**Biaxial strain in the (001) plane and the volume per atom of CaTi4Cu3O12 (Im-3)**

At which biaxial strain in the (001) plane does the volume per atom of CaTi4Cu3O12 (Im-3) come to 10.462 Å³, within a tolerance of 0.010 Å³? This is established through calculations with SevenNet-0 using SevenNet 0.13.0. The set of permitted settings comprises -0.75, 0, +0.75 and +1.5 % and nothing beyond these.

At +1.5 %, the first run produces a value of 10.555 Å³. It is known that stretching a crystal usually gives it more volume. As the value at this stage is too high, the search proceeds to +0.75 %, which gives 10.457 Å³.

With this result the target of 10.462 Å³ is met within the tolerance, and the search is complete. An interpolation between the runs indicates that exactly 10.462 Å³ corresponds to about +0.788 %.